Which of 10 crystals of four elements has a band gap of 3.28 eV, within 0.08 eV? We calculate the band gap for one candidate at a time, with HSE06 in Quantum ESPRESSO. PBEsol provides the relaxed structures. The calculations here start from them.

The mean atomic mass needs no new calculation. The table shows it for each candidate.

\begin{tabular}{lrr}
\hline
candidate & structure & mean atomic mass (u) \\
\hline
Li2ZnSiS4 & I-4 & 29.45 \\
KNaHCl & I-4m2 & 24.64 \\
Sr2ZrTiO6 & I4/m & 41.03 \\
Na2CdSiS4 & I-42m & 39.34 \\
Cs2PdBr3Cl & Amm2 & 92.49 \\
Sr2H2BrCl & P4mm & 48.77 \\
Ba2ZrTiO6 & P4mm & 50.97 \\
K2SrC2O6 & R-3m & 25.98 \\
Sr2HfTiO6 & I4/m & 49.76 \\
CdAg2SiS4 & I-42m & 60.56 \\
\hline
\end{tabular}

The choice follows a trend from earlier results for crystals of four elements: a higher mean atomic mass mostly comes with a smaller band gap.

We start with Sr2HfTiO6. The result is 4.24 eV. This is too high. So we pick a crystal with a higher mean atomic mass: Ba2ZrTiO6, with 50.97 u. It gives 3.25 eV. This is within the tolerance of the target, and the search stops after two runs.